We searched among 14 crystals of space group I4/mmm for one with a shear modulus of 103.9 GPa, within 2.0 GPa, calculating the shear modulus of one candidate at a time with rigid-ion Morse in LAMMPS 22 Jul 2025.

The volume per atom of each candidate was already known from earlier calculations and is listed below.

```
candidate      volume per atom (Å³)
Ca4ZnO5                       12.90
Sr2TiO4                       13.84
Ba3Sn2O7                      15.41
CaZn2O3                       10.97
Ba4ZrTiSn2O12                 13.88
Mg4ZnO5                        9.43
Mg5Zn2O7                       9.39
BaSrCa2Ti4O12                 11.93
Ba3Zr2O7                      16.11
Ca4Ti2SiGeO12                 10.74
Sr2SiO4                       12.49
Ba2SnO4                       16.36
Ba2ZrO4                       17.04
Mg4MnO5                        9.81
```

The choice was guided by earlier results for crystals of space group I4/mmm: among them, a larger volume per atom mostly came with a lower shear modulus. The first candidate was Ba3Sn2O7, whose shear modulus came out as 58.5 GPa. The value lay below the target, so the search moved to a smaller volume per atom. For Mg4MnO5, with 9.81 Å³, the calculation gave 94.9 GPa. Since the value was below the target, the search moved to a smaller volume per atom with Mg5Zn2O7, at 9.39 Å³, which gave 103.9 GPa. This crystal fell within the tolerance, so the search was complete after three runs.